Reaching a target transverse strain in NiPS3 (C2/m) through the strain along [100] under uniaxial stress

To find the strain along [100] under uniaxial stress at which NiPS3 (C2/m) has a transverse strain of 0.09 % (within 0.02 %), I ran PBE+D3(BJ) calculations in VASP 6.6.1. We can run the calculations at -1, -0.5, +0.5 and +1 % and at no other setting.

The first run is at +0.5 % and gives -0.10 %.
So far the value is too low. The next setting follows from the fact that a crystal that is stretched in one direction usually shrinks across it, which points to -1 %. Its result is 0.21 %.
A linear estimate from the last two points puts the target near -0.42 %. The closest setting that can be run is -0.5 %, and it gives 0.09 %.
The value is acceptably close to 0.09 %, so no further runs are needed.

Here are all the runs described above, in the order they were made:

```
strain (%)  transverse strain (%)
0.5                         -0.10
-1                           0.21
-0.5                         0.09
```